**Searching crystals of space group P4/mmm for a wanted density**

Here we have 11 crystals of space group P4/mmm, and we want the one whose density is 15.5 g/cm³, give or take 0.5 g/cm³. The density of each candidate gets calculated with LDA in VASP 6.6.1, one after the other. Each candidate comes with a known mean atomic mass:

```
candidate  mean atomic mass (u)
TiNb                      70.39
ZnPt                     130.23
Zr2SbN                    79.55
ZrIn                     103.02
NaScTe2                   80.79
NaSc                      33.97
NaScSe2                   56.47
TiAl                      37.42
CsCdCl3                   70.33
HgPt                     197.84
CuAu                     130.26
```

Here is what guides the choice: among crystals of space group P4/mmm, a higher mean atomic mass mostly goes with a higher density, going by earlier results.

1. Our first calculation is for TiAl, which comes to 4.1 g/cm³.
2. Below the target. Next is CuAu, whose mean atomic mass is higher at 130.26 u, giving 15.6 g/cm³.

So the search is over, since this crystal is the one being looked for.